Among 11 crystals with the antifluorite structure, we looked for a maximum zone-centre phonon frequency without LO shift of 345 cm⁻¹ to within 10 cm⁻¹, calculating one candidate at a time with r2SCAN in VASP 6.6.1. Each candidate's mean nearest-neighbour distance had been calculated earlier. These values are given below.

| candidate | mean nearest-neighbour distance (Å) |
|---|---|
| Pd2Si | 2.464 |
| Cu2C | 2.139 |
| Rb2O | 2.927 |
| Sn2C | 2.734 |
| Rb2Se | 3.487 |
| Ga2Pd | 2.564 |
| Mg2Pd | 2.712 |
| Co2P | 2.211 |
| Rb2Te | 3.706 |
| Rb2S | 3.366 |
| In2Au | 2.846 |

Earlier results for crystals with the antifluorite structure showed that those with a larger mean nearest-neighbour distance mostly have a lower maximum zone-centre phonon frequency without LO shift. This guided the choice of candidates. For Sn2C, the first candidate, the result was 110 cm⁻¹. This was too low, so a crystal with a smaller mean nearest-neighbour distance came next: Cu2C, whose mean nearest-neighbour distance is 2.139 Å. It gave 346 cm⁻¹. This was the crystal we were looking for, so the search ended after two runs.